Our question concerns SrCuTeF (P4/nmm): which strain along [100] under uniaxial stress yields a density of 5.879 g/cm³ within 0.004 g/cm³? We proceed by running rev-vdW-DF2 calculations in CP2K. Calculations are available only at -2.4, -1.2, 0 and +2.4 %, so the answer has to be one of these settings.

We begin at 0 % and obtain 5.919 g/cm³.

At present the result is too high. We know that stretching a crystal usually lowers its density, and this points towards +2.4 %. That setting gives 5.881 g/cm³.

That is close enough to 5.879 g/cm³, and the search stops after two runs.